**Search over biaxial strain in the (0001) plane for a target elastic constant C13 in SiC (wurtzite)**

Using PBEsol in Quantum ESPRESSO, the biaxial strain in the (0001) plane is varied until the elastic constant C13 of SiC (wurtzite) lies within 2 GPa of 56 GPa. Only the settings -1.5, 0, +1.5 and +3 % were available for the runs.

A first run is made at +3 % and gives 36 GPa. A value below the target came from the very first run, which used an extreme setting. Only the settings on the opposite side are left, and 0 % is tried next, giving 56 GPa. This is within the tolerance, and the search ends after two runs.